### Searching crystals that contain arsenic for a target elastic constant C33

Using PET-MAD-S 1.6 in UPET 0.3.1, we calculate the elastic constant C33 of 12 crystals that contain arsenic one after another until one reaches 285.0 GPa within 3.0 GPa.

For each candidate, the mean nearest-neighbour distance is known from earlier calculations and appears in the table below.

```json
[
  {"candidate": "Na2MgZnAs2", "structure": "P-4m2", "mean nearest-neighbour distance (Å)": 2.7495},
  {"candidate": "Al2AsP", "structure": "P-4m2", "mean nearest-neighbour distance (Å)": 2.4038},
  {"candidate": "MgSnAsP", "structure": "R3m", "mean nearest-neighbour distance (Å)": 2.5516},
  {"candidate": "AlB4As5", "structure": "R3m", "mean nearest-neighbour distance (Å)": 2.1021},
  {"candidate": "GaAlAs2", "structure": "P-4m2", "mean nearest-neighbour distance (Å)": 2.4566},
  {"candidate": "AlGa4In3As8", "structure": "P3m1", "mean nearest-neighbour distance (Å)": 2.4856},
  {"candidate": "Al3As2P", "structure": "P3m1", "mean nearest-neighbour distance (Å)": 2.4146},
  {"candidate": "Ga3AgAs2Te2", "structure": "P-4m2", "mean nearest-neighbour distance (Å)": 2.5566},
  {"candidate": "CsCd4AsN2", "structure": "P4/mmm", "mean nearest-neighbour distance (Å)": 2.5477},
  {"candidate": "GaAlAs2", "structure": "R3m", "mean nearest-neighbour distance (Å)": 2.4566},
  {"candidate": "In4Sb2AsP", "structure": "P3m1", "mean nearest-neighbour distance (Å)": 2.6755},
  {"candidate": "CuGeAsTe", "structure": "R3m", "mean nearest-neighbour distance (Å)": 2.4516}
]
```

In earlier results for crystals that contain arsenic, the elastic constant C33 is mostly lower where the mean nearest-neighbour distance is larger. This guides which candidate we examine next.

We start with GaAlAs2 (R3m), whose elastic constant C33 comes out at 136.4 GPa. This is too low, so we turn to a crystal with a smaller mean nearest-neighbour distance: AlB4As5, with 2.1021 Å, gives 282.9 GPa. This crystal meets the requirement, and no further candidates need checking.